Finding the pressure that gives Al2Ga (C2/c) a chosen change in volume per atom

At which pressure does the change in volume per atom of Al2Ga (C2/c) reach −5.098 %, within 0.500 %? Calculations with PET-OMAD-S in UPET answer this. We are restricted to the settings 4, 8, 12 and 16 GPa, since these are the only ones for which calculations can be run.

The first run, at 12 GPa, gives −11.471 %.

The value is too low. Since one run alone does not show which way to go, we make a second at 16 GPa, which gives −14.033 %.

The last two runs, joined by a straight line, point to roughly 2.0 GPa. At 4 GPa, the nearest available setting, the result is −4.790 %.

The result meets the target of −5.098 % within the tolerance, which ends the search after three runs.